Among 13 crystals of space group Pmn2_1, we seek one whose bulk modulus is 195 GPa within 5 GPa, calculating candidates one by one with PET-OMat-S in UPET.

The mean nearest-neighbour distance of every candidate is already known from previous calculations. The values are as follows.

| candidate | mean nearest-neighbour distance (Å) |
|---|---|
| NiPtGe | 2.3940 |
| AlInAs2 | 2.5217 |
| ZrGeO4 | 1.9652 |
| PdRuSi2 | 2.4271 |
| Ni2SiGe | 2.3256 |
| NiRuSi2 | 2.3577 |
| PtIrSi2 | 2.4198 |
| Fe4Co2SiGe | 2.4272 |
| Pd2SiGe | 2.4957 |
| TaVCN | 2.1462 |
| ScVSi2 | 2.4974 |
| NiIrGe2 | 2.4390 |
| Pd2GePb | 2.6423 |

Earlier results for crystals of space group Pmn2_1 show that those with a larger mean nearest-neighbour distance mostly have a lower bulk modulus, and this guides the choice of candidate.

1. Starting with Pd2GePb, one obtains a bulk modulus of 93 GPa.
2. This is too low, so a crystal with a smaller mean nearest-neighbour distance is taken next: NiRuSi2, whose mean nearest-neighbour distance is 2.3577 Å. It gives 190 GPa.

This crystal therefore meets the requirement, and the search is complete.